Adjusting strain along [110] under uniaxial stress to reach a given transverse strain in FeAl2O4 (spinel)

The strain along [110] under uniaxial stress that brings the transverse strain of FeAl2O4 (spinel) to -0.28 % ± 0.06 % is sought, using PBE in VASP 6.6.1. Only the following settings are available for runs: -2, -1, +1 and +2 %.

The search begins at -1 %, with a result of 0.32 %. The value is too high. Since a crystal that is stretched in one direction usually shrinks across it, the next run uses +2 %, which gives -0.64 %.

A straight-line estimate gives about +0.9 %. The nearest setting, +1 %, yields -0.32 %. This is close enough to -0.28 %. The search is complete.

The table gives every run from the preceding steps, ordered as they were performed.

| strain (%) | transverse strain (%) |
|---|---|
| -1 | 0.32 |
| 2 | -0.64 |
| 1 | -0.32 |